Goal: find, among 12 crystals that contain molybdenum, a crystal whose volume per atom is within 0.2 Å³ of 16.0 Å³. The volume per atom of each candidate is calculated separately with PET-MAD-S 1.6 in UPET. Already available is the mean atomic mass of every candidate, as shown below.

```
candidate,structure,mean atomic mass (u)
W3Mo,Cmmm,162
WMo,Pmmm,140
Ta2Nb2Mo2C3,C2/m,86
ZrWMoN3,Cmc2_1,69
Hf2NbMo2C5,I4/mmm,70
MoP,Pnma,63
AlW2Mo,Imm2,123
MoP2,Cmc2_1,53
WMo2C3,R32,69
Hf3Mo3CN5,P2/m,75
Zr2NbMo2C5,I4/mmm,53
Nb2W2Mo,C2/m,130
```

Earlier results show a trend for crystals that contain molybdenum. Those whose mean atomic mass is higher mostly have a larger volume per atom, and this guides the selection.

The search begins with WMo2C3, which gives 10.4 Å³.

Below target, so the search moves to W3Mo, with a higher mean atomic mass (162 u), and obtains 15.9 Å³.

This value matches the target of 16.0 Å³ within the tolerance, so the search ends with this crystal.